# Reaching a target density in BSb (zinc blende) by adjusting the share of B replaced by Al

This section asks what share of B replaced by Al brings the density of BSb (zinc blende) to 5.43 g/cm³. A tolerance of 0.10 g/cm³ applies, and the calculations use PBEsol in VASP. Calculations are available only at 0, 25, 50, 75 and 100 %.

The search begins at 0 %, which yields 6.14 g/cm³. The opening run, at an outermost setting, returned a value above the target. All remaining candidates lie on one side of it. The search continues with 25 %, which gives 5.49 g/cm³. With this value the target is reached within the tolerance. The search is complete.